Locating a chosen band gap among crystals of space group R-3

Among 10 crystals of space group R-3, we look for one whose band gap comes to 5.396 eV, allowing 0.200 eV. The band gap is obtained with LDA in FLEUR MaX-R8.1, candidate by candidate. For the structures themselves, a prior relaxation with PBEsol was used.

The following table gives the mean atomic mass, known already, for all candidates.

| candidate | mean atomic mass (u) |
|---|---|
| CdSnO3 | 56 |
| Sr2LaRuO6 | 51 |
| TaNbAg2O6 | 59 |
| TiMnO3 | 30 |
| Al2O3 | 20 |
| Zr3CN | 60 |
| La2PtSnO6 | 69 |
| SiGe3O8 | 31 |
| Li8HfO6 | 22 |
| CaSnO3 | 41 |

Within crystals of space group R-3, earlier results show the band gap mostly falling as the mean atomic mass rises, so that a higher mean atomic mass points to a smaller band gap. This guides the selection. For Al2O3, the first candidate, the calculation gives 5.819 eV. Being too high, the value points to a higher mean atomic mass. Accordingly, Li8HfO6 (22 u) is calculated next, giving 5.348 eV. Since this falls within the tolerance, the search is complete and this crystal is the answer.